### Finding the share of In replaced by Al that gives InSb (rock salt) the density we want

The question here is simple: which share of In replaced by Al gives InSb (rock salt) a density of 6.7 g/cm³, to within 0.1 g/cm³? We answer it step by step with PBEsol calculations in VASP. Only the following settings are available for the runs: 0, 25, 50, 75 and 100 %.

A first run at 75 % returns 5.8 g/cm³.

Too low, then. One run alone does not show the direction, so we also run at 50 %, which gives 6.3 g/cm³.

If we draw a straight line through the last two results, it meets the target at roughly 30 %. We therefore run at 25 %, the closest available setting, and get 6.7 g/cm³.

This is within the tolerance, so the search ends here.